The question is at which share of Th replaced by Sc the mean nearest-neighbour distance of ThAs (rock salt) reaches 2.83 Å, within 0.01 Å. I answered it with SCAN calculations in VASP. Runs are only possible at 0, 25, 50, 75 and 100 %, so I'll stick to those.

I started at 50 % and got 2.89 Å.

That is too high, and one run doesn't tell me which way to go, so I made a second run at 25 %. It gives 2.96 Å.

Fitting a straight line to the last two points puts the target near 71 %, so I ran the closest available setting, 75 %, and got 2.83 Å.

Since this is within the tolerance, I ended the search here.